**Searching among crystals that contain oxygen for a crystal with a chosen density**

Which of 11 crystals that contain oxygen has a density of 12.396 g/cm³, to within 0.100 g/cm³? The density is calculated for one candidate after another with BLYP+U in VASP 6.6.1.

Known values of mean atomic mass for the candidates are collected below.

```
candidate  structure  mean atomic mass (u)
Hf4C3O          Cmmm                    96
TiAl3O6           R3                    22
TiAlO3           R3c                    25
ReO3       ReO3 type                    59
Al2O3           R-3c                    20
Ti2O3           R-3c                    29
WO3        ReO3 type                    58
Li2TaNbO6       P4/m                    38
Li2TaAsO6       P4/m                    37
Li2TaSbO6       P4/m                    41
Li2TaVO6        P4/m                    34
```

Guiding the choice is a rule from earlier results for crystals that contain oxygen: a higher mean atomic mass mostly comes with a higher density.

Starting with Ti2O3, the calculation gives 4.257 g/cm³.

The value lies below the target. A candidate with a higher mean atomic mass is needed. Hf4C3O, at 96 u, gives 12.415 g/cm³.

Being within the tolerance, this crystal concludes the search.